We look for the crystal among 12 crystals of three elements whose minimum direct gap is 1.195 eV, within 0.090 eV, and calculate the minimum direct gap of one candidate at a time with PBEsol in FLEUR. All calculations start from structures that PBE had already relaxed.

We already know the mean atomic mass of every candidate and list it below.

| candidate | mean atomic mass (u) |
|---|---|
| AgGaS2 (I-42d) | 60 |
| CaBi2O4 (Imma) | 75 |
| Ag4SeS (Amm2) | 90 |
| ScAlSb2 (R3m) | 79 |
| Pb2SeS (Pmm2) | 131 |
| PbTiO3 (P4mm) | 61 |
| InAlN2 (R3m) | 42 |
| Al3InN4 (P-43m) | 31 |
| Cd5Se2S3 (R3m) | 82 |
| ZnCd2Se3 (P3m1) | 88 |
| Cs2TeCl6 (Fm-3m) | 67 |
| TiSiO4 (Pnc2) | 23 |

Among crystals of three elements, a higher mean atomic mass mostly goes with a smaller minimum direct gap, as earlier results show. The search uses this to pick candidates.

1. We begin with ZnCd2Se3 and obtain 0.427 eV.
2. That is too low, so the next candidate has a lower mean atomic mass: Cs2TeCl6, at 67 u. It gives 2.858 eV.
3. From the last two results, a linear estimate places the target at a mean atomic mass of about 81 u. We choose Cd5Se2S3, whose mean atomic mass of 82 u is nearest, and obtain 0.512 eV.
4. A straight line through the last two results puts the target at a mean atomic mass of about 78 u. Of the candidates left, ScAlSb2 comes nearest with 79 u, and it gives 1.206 eV.

This meets the target of 1.195 eV, so this crystal is the one sought.